For 9 films that contain phosphorus, the ionisation energy is computed candidate by candidate with r2SCAN+rVV10 in VASP 6.6.1 until one reaches 5.672 eV within 0.020 eV. The calculations used structures relaxed at the r2SCAN level. The band gap of the candidates, known from previous calculations, is listed below.

| candidate | crystal structure | film | band gap (eV) |
|---|---|---|---|
| In3As2P(100) | I-4m2 | 8.5 Å | 1.231 |
| BP(110) | zinc blende | 9.6 Å | 0.728 |
| In2SbP(11-20) | P3m1 | 8.9 Å | 1.319 |
| Ga2PN(11-20) | R3m | 7.0 Å | 1.293 |
| AlInAsP(100) | Pmn2_1 | 4.1 Å | 2.190 |
| In2AsP(11-20) | P3m1 | 6.3 Å | 1.398 |
| InBP2(11-20) | R3m | 5.4 Å | 0.230 |
| MgGeP2(010) | Pna2_1 | 16.3 Å | 1.625 |
| Mg4PBr5(10-10) | P-62m | 20.4 Å | 2.687 |

Previous results for films that contain phosphorus establish a tendency for the ionisation energy to be higher where the band gap is larger. The search makes use of this.

The first candidate, InBP2(11-20), gives an ionisation energy of 4.321 eV.

The value falls short of the target. AlInAsP(100), whose band gap is larger at 2.190 eV, is calculated next. It gives 5.839 eV.

The next candidate, MgGeP2(010), has a smaller band gap of 1.625 eV, chosen because the last result was too high. Its result is 5.673 eV.

With this result, the crystal matching the target of 5.672 eV is found.